The aim is to find, among 13 crystals of three elements, one with a band gap of 4.3 eV (tolerance 0.3 eV). Each candidate is calculated in turn with GLLB-SC in GPAW. Relaxation of the structures was done earlier with PBEsol. Candidates and their mean atomic mass, known beforehand:

<table>
<tr><th>candidate</th><th>structure</th><th>mean atomic mass (u)</th></tr>
<tr><td>ZrGeO4</td><td>I4_1/a</td><td>38.0</td></tr>
<tr><td>HfSiO4</td><td>Cmmm</td><td>45.1</td></tr>
<tr><td>ZrSi5N8</td><td>F-43m</td><td>24.6</td></tr>
<tr><td>Sr3GeSe</td><td>P3m1</td><td>82.9</td></tr>
<tr><td>MgZr2O5</td><td>Cmcm</td><td>35.8</td></tr>
<tr><td>WSnO5</td><td>Pm</td><td>54.6</td></tr>
<tr><td>NaSbTe2</td><td>R-3m</td><td>100.0</td></tr>
<tr><td>Zr3HfO8</td><td>I-42m</td><td>48.3</td></tr>
<tr><td>ScGaO3</td><td>P6_3/mmc</td><td>32.5</td></tr>
<tr><td>SrHgO2</td><td>R-3m</td><td>80.1</td></tr>
<tr><td>Ga5SbAs4</td><td>Cm</td><td>77.0</td></tr>
<tr><td>MgRh2O4</td><td>spinel</td><td>42.0</td></tr>
<tr><td>Cd3TeSe2</td><td>Cm</td><td>103.8</td></tr>
</table>

Earlier results for crystals of three elements show that those with a higher mean atomic mass mostly have a smaller band gap, which guides the choice. We start with Cd3TeSe2, which gives 1.0 eV. Since the value is too low, we pick Ga5SbAs4 with its lower mean atomic mass (77.0 u) and obtain 0.5 eV. The result for Ga5SbAs4 went against the expected trend, so factors besides the mean atomic mass matter. The search goes on. Since the value is too low, we pick ZrGeO4 with its lower mean atomic mass (38.0 u) and obtain 6.9 eV. A straight line through the last two results puts the target at a mean atomic mass of about 53.8 u. Closest among those left is WSnO5 (54.6 u), which gives 1.9 eV. A linear estimate from the last two results points to a mean atomic mass near 46.6 u, so we take HfSiO4 (45.1 u), the nearest remaining, and get 4.5 eV. This lies close enough to the target of 4.3 eV, which makes this crystal the answer.